# The biaxial strain in the (001) plane that brings W2MoO9 (Cmmm) to a chosen density

Which biaxial strain in the (001) plane puts the density of W2MoO9 (Cmmm) at 5.356 g/cm³, allowing 0.020 g/cm³ either way? Runs with PBEsol in VASP 6.6.1 provide the answer. The calculations could be run only at 0, +1.2, +2.4 and +3.6 %.

The first run, at 0 %, gives 5.598 g/cm³. A known effect guides the next step: stretching a crystal usually lowers its density. The value so far is too high. So the search moves to +1.2 %. That run gives 5.474 g/cm³. Drawing a straight line through the last two results points to about +2.3 %. The closest setting we can use is +2.4 %. It gives 5.354 g/cm³. This result is close enough to the target of 5.356 g/cm³. The search is over after three runs.

Here are all the runs, in the order they were carried out.

```
strain (%),density (g/cm³)
0,5.598
1.2,5.474
2.4,5.354
```